## Searching among crystals of space group R-3 for a particular density

The task: find among 10 crystals of space group R-3 one whose density is 6.662 g/cm³, within 0.100 g/cm³. I worked through the candidates one at a time with SevenNet-0 in SevenNet. The mean atomic mass is already known for all candidates, as listed here:

| candidate | mean atomic mass (u) |
|---|---|
| LuGaO3 | 58.54 |
| MgSiO3 | 20.08 |
| NbGa10Mo | 73.84 |
| Li2NbOsO6 | 39.30 |
| AlBiO3 | 56.79 |
| LuInO3 | 67.56 |
| AlAgGe2O6 | 37.61 |
| Zr3Au4 | 151.65 |
| ZnSiO3 | 28.29 |
| LuAlO3 | 49.99 |

In earlier results for crystals of space group R-3, a higher mean atomic mass is mostly paired with a higher density. I used that pattern to decide which candidate to try. I began with ZnSiO3 and got 5.019 g/cm³. The result is below the target, so I picked LuAlO3, whose mean atomic mass is higher at 49.99 u. It gives 7.515 g/cm³. By a straight line through the last two points, the target should lie at a mean atomic mass near 42.57 u. I chose Li2NbOsO6 (39.30 u) and got 6.043 g/cm³. So the trail goes cold. The rule behind my search, read together with the values already in hand, points to a mean atomic mass somewhere from 39.30 u to 49.99 u. None of the untried crystals has one there. Of everything I computed, Li2NbOsO6 came nearest, with 6.043 g/cm³.